For In3AsP2 (Cm), which share of In replaced by Al gives a lattice parameter b of 4.10 Å within 0.02 Å? Calculations with PBE in GPAW decide. Given: calculations can be carried out at 0, 33.3, 66.7, 83.3 and 100 % and at no intermediate or further setting.

First run, at 66.7 %: 4.04 Å. Below the target, with no direction known from a single run. Run 2, at 100 %: 3.95 Å. Estimate (straight line, last two runs): 45 %. Available setting closest to it: 33.3 %, with 4.14 Å. No setting meets the target. The neighbouring settings 33.3 % and 66.7 % give results on either side of 4.10 Å, but neither lies within the tolerance. The closer is 33.3 %, with 4.14 Å. Linear interpolation between the two results reaches the target at about 47 %.